Which of the crystals of space group I2_12_12_1 has the wanted formation energy

This entry searches 9 crystals of space group I2_12_12_1 for one whose formation energy is −0.50 eV/atom to within 0.10 eV/atom. Candidates are calculated one after another with PBEsol, using Quantum ESPRESSO.

The table below lists the volume per atom for each candidate, taken from earlier calculations.

<table>
<tr><th>candidate</th><th>volume per atom (Å³)</th></tr>
<tr><td>CdSiSbAs</td><td>26.7</td></tr>
<tr><td>LaHfNO2</td><td>13.7</td></tr>
<tr><td>SiGePbC</td><td>18.9</td></tr>
<tr><td>ZnSiSbAs</td><td>24.1</td></tr>
<tr><td>LaTiSe2N</td><td>19.4</td></tr>
<tr><td>LaTiNO2</td><td>12.1</td></tr>
<tr><td>CdSiAsP</td><td>22.3</td></tr>
<tr><td>HgSiSbAs</td><td>26.8</td></tr>
<tr><td>LaGeNO2</td><td>11.5</td></tr>
</table>

Among crystals of space group I2_12_12_1, a larger volume per atom has generally gone together with a higher formation energy in earlier results, which helps to decide which candidate to try.

Starting with ZnSiSbAs, the calculation gives −0.02 eV/atom.

To bring the result down, a crystal with a smaller volume per atom is needed, and CdSiAsP, with a volume per atom of 22.3 Å³, gives −0.14 eV/atom.

As the result is too high, the search moves to a smaller volume per atom and takes LaTiSe2N (19.4 Å³), which comes out at −1.46 eV/atom.

After three runs, the closest result remains that of CdSiAsP, at −0.14 eV/atom. The search rule and the values obtained so far indicate that the wanted crystal has a volume per atom between 19.4 Å³ and 22.3 Å³, and as no untried candidate lies in that range, the search ends without a match.